Which of the crystals that contain cobalt has the wanted Young's modulus

Among 9 crystals that contain cobalt, the aim is one with a Young's modulus of 37.9 GPa, within 6.0 GPa. Candidates are calculated one after another with MACE-MPA-0 in MACE.

Earlier calculations already give the volume per atom of every candidate. They are listed below.

| candidate | volume per atom (Å³) |
|---|---|
| Al4CoCu (C2/m) | 13.5 |
| FeCoPdPt (Pmmm) | 13.8 |
| Co4Ir (I4/mmm) | 11.8 |
| CoAuPb4 (I422) | 24.4 |
| Zr6AlGaCo (P-6) | 19.9 |
| Co3Cu2Pt3 (R3m) | 13.4 |
| NbAl2Co (I-4m2) | 14.7 |
| Al2Co (I4/mmm) | 12.6 |
| Co3Ni3N2 (P312) | 9.5 |

The choice of candidates rests on earlier results for crystals that contain cobalt: those with a larger volume per atom mostly have a lower Young's modulus.

Zr6AlGaCo comes first. The calculation gives 119.6 GPa. The result is above the target, so I took CoAuPb4, with a larger volume per atom of 24.4 Å³. It gives 38.8 GPa. So this crystal is the one that was wanted, and no further candidates need to be checked.